Tuning the volume per atom of SnC (zinc blende) by biaxial strain in the (001) plane

The aim here is a volume per atom of 16.216 Å³ for SnC (zinc blende), accurate to 0.040 Å³, and the setting to vary is the biaxial strain in the (001) plane. All runs use PBEsol in VASP. We should keep in mind that runs can only be made at the following settings: -1.5, 0, +1.5 and +3 %.

The first run, at 0 %, gives 15.946 Å³.

The value so far is too low. Since stretching a crystal usually gives it more volume, the next setting should lie on the side this indicates, and so we take +3 %, which gives 16.430 Å³.

A linear estimate from the last two runs puts the target at roughly +1.7 %. The nearest setting is +1.5 %, which gives 16.196 Å³.

With this the target of 16.216 Å³ is reached within the tolerance, and the search ends after three runs.

The table below lists every run described above, in the order in which they were made.

| strain (%) | volume per atom (Å³) |
|---|---|
| 0 | 15.946 |
| 3 | 16.430 |
| 1.5 | 16.196 |